The density of states near the Fermi level across crystals that contain nitrogen and the crystal closest to a target

The task: find, among 8 crystals that contain nitrogen, a crystal whose density of states near the Fermi level is 0.27 states/eV per atom within 0.01 states/eV per atom. We run optPBE-vdW in VASP 6.6.1, one candidate at a time. Before these calculations, the structures had been relaxed with r2SCAN.

This table gives the known mean atomic mass for every candidate.

```
candidate  structure  mean atomic mass (u)
Nb2Mo2CN3       P3m1                    54
Hf2NbVN4          Cm                    70
Cr2N           P-31m                    39
Ta2Nb2CN3       P3m1                    75
Nb2V2CN3        P3m1                    43
Y4HfN5          I4/m                    60
Nb2W2CN3        P3m1                    76
Nb4N3         I4/mmm                    59
```

Earlier results for crystals that contain nitrogen show that those with a higher mean atomic mass mostly have a lower density of states near the Fermi level. We use this to choose the next candidate. The first candidate is Nb2V2CN3, and its density of states near the Fermi level comes out as 0.55 states/eV per atom. Since that is too high, we choose Nb4N3, with a higher mean atomic mass of 59 u, and obtain 0.40 states/eV per atom. Fit a straight line to the last two results and the target falls at a mean atomic mass of roughly 73 u. We take Ta2Nb2CN3, with 75 u, and get 0.53 states/eV per atom. Ta2Nb2CN3 went the wrong way despite its mean atomic mass. So mean atomic mass alone does not decide it, and the search goes on. Since that is too high, we choose Nb2W2CN3, with a higher mean atomic mass of 76 u, and obtain 0.27 states/eV per atom. The search stops with this crystal, since it is the one we were looking for.